Which of 12 crystals that contain selenium has a maximum zone-centre phonon frequency without LO shift of 287 cm⁻¹, within 7 cm⁻¹? The maximum zone-centre phonon frequency without LO shift is calculated for one candidate at a time, with PBEsol in the unnamed code. The candidates and their known values of the mean atomic mass are given below.

<table>
<tr><th>candidate</th><th>mean atomic mass (u)</th></tr>
<tr><td>Cd8Se3S5 (P3m1)</td><td>81</td></tr>
<tr><td>RuTeSe (Pmn2_1)</td><td>103</td></tr>
<tr><td>Nb2SeS (P-6m2)</td><td>74</td></tr>
<tr><td>ZrHfSi2Se8 (I-4m2)</td><td>80</td></tr>
<tr><td>ZnSe (P4_2/mnm)</td><td>72</td></tr>
<tr><td>ZnCu2PbSe2S2 (Fmm2)</td><td>78</td></tr>
<tr><td>MgCd2Se3 (Cmc2_1)</td><td>81</td></tr>
<tr><td>Zn2CdSe3 (P3m1)</td><td>80</td></tr>
<tr><td>ZnCd4Te4Se (I-4m2)</td><td>110</td></tr>
<tr><td>Sn3TeSeS (P3m1)</td><td>99</td></tr>
<tr><td>CdPb3Te2Se2 (R3m)</td><td>143</td></tr>
<tr><td>RbSe2 (I4/mmm)</td><td>81</td></tr>
</table>

Earlier results for crystals that contain selenium show that those with a higher mean atomic mass mostly have a lower maximum zone-centre phonon frequency without LO shift. This guides the choice of candidates.

For ZrHfSi2Se8, the first candidate, the calculated maximum zone-centre phonon frequency without LO shift is 462 cm⁻¹. Since the value is too high, we turn to ZnCd4Te4Se, with a higher mean atomic mass of 110 u. The result is 182 cm⁻¹. A linear estimate based on the last two results points to a mean atomic mass of about 99 u, and Sn3TeSeS, the nearest remaining candidate at 99 u, yields 191 cm⁻¹. The value falls short of the target, so the next choice is MgCd2Se3, whose mean atomic mass is lower at 81 u. Its result is 289 cm⁻¹. This crystal is the one that was looked for, and the search ends here.